We look for a Debye temperature of 399 K, within 5 K, among 13 crystals that contain titanium. Each candidate is calculated separately. The method is SevenNet-0, the program SevenNet 0.13.0. For each candidate we already know the mean atomic mass:

| candidate | structure | mean atomic mass (u) |
|---|---|---|
| TiV2CrO8 | C2/m | 27 |
| TiTaCo9Mo | P4mm | 71 |
| Ti2FeNiO6 | R3 | 31 |
| La2Ti3MnO10 | I-4m2 | 40 |
| Ti3NbSi8 | Amm2 | 38 |
| TiCrN2 | P4/mmm | 32 |
| TiTaAl2 | Pmmm | 71 |
| Hf2TiVO8 | Cm | 49 |
| TiNbSi4 | P2_1/m | 42 |
| BaSrHfTiO6 | Cm | 55 |
| TiNbMoN3 | P3m1 | 46 |
| ZrHfTi2Si4 | Pm | 60 |
| TiNbCo4 | F-43m | 63 |

Earlier results hold a useful hint for crystals that contain titanium. Those with a higher mean atomic mass tend to have a lower Debye temperature. So the mean atomic mass guides the search.

We start with TiNbSi4. The result is 416 K. Too high. We need a higher mean atomic mass, so we take TiNbMoN3 (46 u). It gives 398 K. That is close enough. TiNbMoN3 gives 398 K, which matches the target of 399 K.